## Solution: tuning the mean nearest-neighbour distance of GaIn2As3 (I-4m2) through the biaxial strain in the (001) plane

The task is to find the biaxial strain in the (001) plane that brings the mean nearest-neighbour distance of GaIn2As3 (I-4m2) to 2.619 Å within 0.003 Å. I use PBE+D3 in SIESTA 5.4.2 for each run. For the calculations, I am limited to -3, -1.5, 0, +1.5 and +3 %.

At 0 % I obtain 2.592 Å.

So far the value is too low. From physics, stretching a crystal usually moves its atoms apart. I therefore continue with +3 %, and the result is 2.619 Å.

That is close enough to the target of 2.619 Å, and I stop.